For CaFeSO (P6_3mc), we look for the biaxial strain in the (11-20) plane that gives a mean nearest-neighbour distance of 2.062 Å, accepting a deviation of 0.001 Å. The runs are done with the unnamed code at the PBEsol level. For this question, only the settings -1, 0, +1 and +2 % are open to us in the runs.

The first run, at 0 %, gives 2.067 Å. Known from physics: stretching a crystal usually moves its atoms apart. With the current value too high, the search moves to −1 % and obtains 2.062 Å. That is close enough to the target, and no further run is needed.